The task is to find the strain along [0001] under uniaxial stress at which the volume per atom of Mn2NiCuSb2 (R3m) reaches 17.992 Å³, within 0.010 Å³. Each run is a PET-OMat-S calculation in UPET 0.3.1. The set of permitted settings is limited to -1.6, -0.8, 0, +0.8 and +1.6 %.

At +1.6 %, the first run yields 18.256 Å³. 0 % is chosen next because the value is too high and stretching a crystal usually gives it more volume. The calculation returns 18.126 Å³. The linear estimate from the last two runs is about -1.65 %. The run at -1.6 %, the closest available setting, gives 17.990 Å³. With 17.990 Å³ at -1.6 %, the target of 17.992 Å³ is met after three runs.